### Reaching a wanted in-plane stress in Li2ZrN2 (P-3m1) by adjusting the biaxial strain in the (0001) plane

We now ask at which biaxial strain in the (0001) plane the in-plane stress of Li2ZrN2 (P-3m1) reaches −3.383 GPa, to within 0.600 GPa, and we answer this with calculations using PBEsol in VASP 6.6.1. The calculations, however, can be carried out only at -1.6, -0.8, +0.8 and +1.6 %, so any answer has to come from among these settings.

Starting at +1.6 %, we obtain 6.055 GPa.

So far the result is too high. Physics tells us that more stretching needs more tensile stress, and following that hint we move to −0.8 %, where the value comes out at −3.311 GPa.

The result therefore lies close enough to the target of −3.383 GPa, and we stop after two runs.